Here we go through 9 films that contain sulfur, calculating the minimum direct gap of one at a time with r2SCAN+D3(BJ)-ATM in the unnamed code, until one reaches 1.7 eV within 0.2 eV. Here are the mean nearest-neighbour distances of the candidates, from calculations done before.

```
candidate         crystal structure                    film  mean nearest-neighbour distance (Å)
ZnHg2Te2S(010)                    –  13 Å, S at the surface                                 2.54
Cu2GeS3(010)                     Cc                  11.3 Å                                 2.22
Na2Nb2SO5(10-11)                  –   9 Å, S at the surface                                 2.01
Ag2S3(010)                     Fdd2                  12.3 Å                                 2.23
AgSbS(100)                     Pnma                  18.5 Å                                 2.45
In4CdSb4S(11-20)                R3m                   9.1 Å                                 2.71
CaSO4(001)                     Cmcm                  10.5 Å                                 1.62
GaCuS2(100)                  Pmn2_1                   3.8 Å                                 2.19
CsCSN(100)                     Pnma                  12.3 Å                                 1.79
```

Among films that contain sulfur, a larger mean nearest-neighbour distance has in earlier results mostly gone with a smaller minimum direct gap, and we use this to pick the next candidate. First we calculate Na2Nb2SO5(10-11) and obtain 3.3 eV. Since the value is too high, we move to Ag2S3(010), which has a larger mean nearest-neighbour distance (2.23 Å). The result is 1.7 eV. This crystal is the one we were looking for.